A hunt through crystals of space group C2 for a target formation energy

We are looking for a crystal with a formation energy of -0.204 eV/atom, within 0.040 eV/atom, among 10 crystals of space group C2. The formation energy of each candidate is calculated with PBEsol in Quantum ESPRESSO, one by one. Previous calculations provide a starting point: the mean nearest-neighbour distance of each candidate, shown here.

```
candidate     mean nearest-neighbour distance (Å)
ZrTi2VSi6Ge2                                2.527
Hf2Si3Ge                                    2.639
Na4IrRuO6                                   2.104
TiC2O6                                      1.420
Al2GaIn2As5                                 2.491
W2MoSi3Ge3                                  2.598
Hf3Ti3Mo2N4                                 2.060
NbVAg6O8                                    1.935
Ga2In4As5P                                  2.520
In2Cu2SeS3                                  2.344
```

Earlier results for crystals of space group C2 offer a useful guide: those with a larger mean nearest-neighbour distance mostly have a higher formation energy as well.

First up is Al2GaIn2As5, and its formation energy is -0.311 eV/atom.

That falls short of the target, which points to a larger mean nearest-neighbour distance. The choice is W2MoSi3Ge3, with a mean nearest-neighbour distance of 2.598 Å, and it comes out at -0.207 eV/atom.

This crystal fits the target of -0.204 eV/atom, and the search ends here.